### Selecting from crystals of space group P-1 by band gap

Which of 11 crystals of space group P-1 has a band gap of 0.47 eV? A deviation of up to 0.10 eV is accepted. The band gap is computed with PBE in Quantum ESPRESSO 7.5, for one crystal after another. The following table lists the mean nearest-neighbour distance of each candidate. These values come from earlier calculations.

\begin{tabular}{lr}
\hline
candidate & mean nearest-neighbour distance (Å) \\
\hline
YAl10InN12 & 2.01 \\
HfNF & 2.08 \\
YSc8InN10 & 2.23 \\
ZnCdPt2F12 & 1.99 \\
Zr2HfTiO8 & 2.03 \\
Sc8AlInN10 & 2.20 \\
V4HCl & 2.15 \\
YW6P4Cl4 & 2.49 \\
Al2SiO5 & 1.73 \\
Hf2SiSnO8 & 1.92 \\
Cd2B2O5 & 1.57 \\
\hline
\end{tabular}

For crystals of space group P-1, earlier results show a trend. Where the mean nearest-neighbour distance is larger, the band gap is mostly smaller. The choice of candidates follows this trend.

The search begins with Zr2HfTiO8, which gives a band gap of 2.50 eV. The value exceeds the target. A crystal with a larger mean nearest-neighbour distance is chosen next: Sc8AlInN10, at 2.20 Å. It gives 0.53 eV. This crystal is the one that was looked for. The search ends here.